Our goal here: a maximum zone-centre phonon frequency without LO shift of 1287 cm⁻¹ for BN (single layer), within 8 cm⁻¹, by choosing the right biaxial strain in its plane. All runs are done with PET-OMat-S in UPET. The settings we are able to run are -1, 0, +1 and +2 %, and no others.

Starting at 0 %, we obtain 1338 cm⁻¹. Since the value is too high and one run gives no direction, we try +2 % next, which gives 1234 cm⁻¹.

A straight line through the last two runs reaches the target at about +1.0 %. The nearest setting available is +1 %, which gives 1285 cm⁻¹. That is close enough to 1287 cm⁻¹, and the search ends after three runs.